Among 8 crystals of the WC type, we looked for one with a Fermi velocity of 5.0 ×10⁵ m/s, within 0.1 ×10⁵ m/s. The Fermi velocity was calculated with PBE in CP2K 2026.2, candidate by candidate. The geometries came from an earlier relaxation with PBEsol.

Each candidate came with a known mean atomic mass, shown below.

| candidate | mean atomic mass (u) |
|---|---|
| CoAg | 83.4 |
| TiAl | 37.4 |
| CdAg | 110.1 |
| TiNi | 53.3 |
| TiCo | 53.4 |
| TiRu | 74.5 |
| TiRh | 75.4 |
| TiS | 40.0 |

For crystals of the WC type, earlier data linked mean atomic mass and Fermi velocity. A higher mean atomic mass mostly came with a higher Fermi velocity. That guided which candidate we tried.

First came TiRh. Its Fermi velocity was 2.7 ×10⁵ m/s. The result was below the target. We chose CoAg, whose mean atomic mass was higher at 83.4 u. It gave 3.8 ×10⁵ m/s. Too low. The next candidate needed a higher mean atomic mass. CdAg had 110.1 u and gave 12.5 ×10⁵ m/s. The target window for mean atomic mass was set at 83.4 u to 110.1 u. It followed from the earlier results and the rule that guided the search. No candidate left untried had a mean atomic mass inside it. The nearest value was CoAg's, 3.8 ×10⁵ m/s. The search ended there.